For Ag4SO (P-43m), we search for the share of Ag replaced by Cu that gives a density of 5.888 g/cm³, with a tolerance of 0.040 g/cm³. The calculations use MACE-MPA-0 in MACE. The available settings are 0, 25, 50 and 100 %. Nothing in between can be computed.

Starting at 50 %, we obtain 5.585 g/cm³. That is too low. One run does not tell us which way to go, so we make a second run at 0 %, which gives 5.886 g/cm³. The result lies within the tolerance, which completes the search.